## Tuning the volume per atom of InCuSe2 (I-42d) by biaxial strain in the (001) plane

For InCuSe2 (I-42d), the question is which biaxial strain in the (001) plane gives a volume per atom of 24.48 Å³, with a tolerance of 0.02 Å³. The runs use PET-OMat-S+D3(BJ) in UPET. Calculations are available only at -1, -0.5, 0, +0.5 and +1 %.

A first run at 0 % yields 24.34 Å³.

So far the value is too low. It is known that stretching a crystal usually gives it more volume, and this points to +1 % as the next setting. The calculation there gives 24.48 Å³.

That is close enough to the target of 24.48 Å³, and the search stops here.